The target is a lattice parameter c of 4.1760 Å for CaAgAs (P-62m), with a tolerance of 0.0060 Å, and the setting to be varied is the share of As replaced by P. The calculations are done with MACE-MPA-0+D3(BJ) in MACE 0.3.16. Only the settings 0, 33.3, 66.7 and 100 % are available for the runs.

The first calculation, at 66.7 %, gives 4.1608 Å. Because the result is too low and a single run cannot reveal the direction to take, a further calculation follows at 33.3 %. It gives 4.1888 Å. Between the neighbouring settings 33.3 % and 66.7 %, the result passes through the target of 4.1760 Å, but neither setting itself lies within the tolerance. A straight line between their results suggests the target would be reached at about 49 %. The closest actual result is that of 33.3 %, namely 4.1888 Å.